**Matching a target minimum direct gap within crystals that contain arsenic**

A crystal is sought among 13 crystals that contain arsenic whose minimum direct gap lies within 0.1 eV of 2.7 eV. The candidates are calculated in turn with r2SCAN, run in the unnamed plane-wave code. Earlier calculations have already determined the formation energy of each candidate. These values are listed here.

```
candidate	structure	formation energy (eV/atom)
Ag3AsS4	Pmn2_1	-0.17
Ga2SbAs	P-4m2	-0.31
MgSiAs2	I-42d	-0.43
Ga7BAs8	Pm	-0.36
In3As2P	Cmc2_1	-0.38
Ga3As2P	Cmc2_1	-0.47
B6AsN5	Cm	-0.61
Al2SbAs	P-4m2	-0.41
TaAg2AsO6	R-3	-1.51
NbAsO4	P-1	-2.20
GaIn2AsP2	Cc	-0.41
ZnSnAs2	I-42d	-0.27
AlIn2As2P	Cm	-0.47
```

For crystals that contain arsenic, earlier results suggest that a higher formation energy usually comes with a smaller minimum direct gap, so the choice follows that trend.

1. The calculation for Ga2SbAs, the first candidate, gives a minimum direct gap of 0.3 eV.
2. The value is too low. Moving to a lower formation energy, we calculate TaAg2AsO6, whose formation energy is -1.51 eV/atom, and obtain 2.3 eV.
3. This is too low, so a crystal with a lower formation energy is taken next: NbAsO4, with -2.20 eV/atom. It gives 2.6 eV.

With a result this close to 2.7 eV, this crystal is the one looked for, and the search is complete.